## The density of BaSr2MgGe2O8 (P-3m1) as the biaxial strain in the (0001) plane is varied

Using rigid-ion Morse in LAMMPS, we searched for the biaxial strain in the (0001) plane at which BaSr2MgGe2O8 (P-3m1) has a density of 5.15 g/cm³, within 0.02 g/cm³. Only -4.5, -3, -1.5 and 0 % are available as settings for the runs.

The first run, at 0 %, gives 5.01 g/cm³.

It is known that stretching a crystal usually lowers its density. The result so far was too low, so the next setting was −1.5 %. This gave 5.14 g/cm³.

This lies within the tolerance, which ends the search after two runs.